## Finding the strain along [111] under uniaxial stress at which CaRh2O4 (spinel) reaches a target minimum direct gap

The aim of this numerical experiment is to find the strain along [111] under uniaxial stress at which the minimum direct gap of CaRh2O4 (spinel) reaches 1.215 eV, within 0.006 eV, using PBEsol calculations in VASP 6.6.1. All calculations start from crystal structures that had been relaxed beforehand with PBE. Runs are available at 0, +1.5, +3 and +4.5 % and at no other setting.

Starting at 0 %, we obtain 1.253 eV. The extreme setting used in the first run produced a value that was too high, which leaves only one side of the range open. The run with +3 % follows and gives 1.173 eV. A straight line through the last two runs reaches the target at about +1.4 %. The nearest available setting is +1.5 %, and there the calculation gives 1.216 eV. That is close enough to the target, so the search stops at this point, having taken three runs.

The complete sequence of runs, from the first to the last, is given in the following table.

| strain (%) | minimum direct gap (eV) |
|---|---|
| 0 | 1.253 |
| 3 | 1.173 |
| 1.5 | 1.216 |